# Finding the shear strain between [1-100] and [0001] that gives CrSe (NiAs type) its target Fermi velocity

This memo tracks a search: for CrSe (NiAs type), what shear strain between [1-100] and [0001] brings the Fermi velocity to 3.36 ×10⁵ m/s within 0.01 ×10⁵ m/s? Each run uses PBE in VASP. We can run the calculations at 0, +1.8, +3.6 and +5.4 % and at no other settings.

At 0 %, the first result is 3.44 ×10⁵ m/s. Run one was already at the end of the range, and the value was too high. That leaves one direction to go, so the next run used +1.8 %. Result: 3.41 ×10⁵ m/s. A linear estimate from the last two points puts the target near +4.8 %, so we run the closest setting, +5.4 %, and get 3.31 ×10⁵ m/s. A straight line through the last two runs reaches the target at about +3.6 %. The nearest available setting is +3.6 %, which gives 3.36 ×10⁵ m/s. Close enough to the target of 3.36 ×10⁵ m/s, so we are done after four runs.